Using the unnamed code with PBE, we vary the shear strain between [1-100] and [11-20] for NaLuS2 (R-3m) until its minimum direct gap comes to 3.108 eV, within 0.007 eV. Runs are possible only at 0, +1.2, +2.4 and +3.6 %, so the answer is limited to these settings.

The search begins at +1.2 %, which gives 3.205 eV. Too high, but a single run does not tell us the direction. At +3.6 % the result is 3.107 eV. With this, the target is met and the search is complete. The runs suggest that exactly 3.108 eV corresponds to about +3.58 %.